The question is which pressure gives Cd2SeS (P4/mmm) a lattice parameter c of 5.3947 Å, allowing 0.0070 Å. It is settled by LDA calculations in Quantum ESPRESSO 7.5. Calculations are available only at the following settings: 0, 2, 4, 6 and 8 GPa.

The first run, at 8 GPa, gives 5.3326 Å. At this point the value is too low. From physics, pressure usually shortens the lattice parameters, so 6 GPa comes next, with a result of 5.3631 Å. A straight line through the last two runs reaches the target at about 3.9 GPa. The nearest available setting is 4 GPa, which gives 5.3962 Å. The search is complete after three runs, since the result lies within the tolerance.

For reference, the runs appear here in the order in which they were made.

| pressure (GPa) | c (Å) |
|---|---|
| 8 | 5.3326 |
| 6 | 5.3631 |
| 4 | 5.3962 |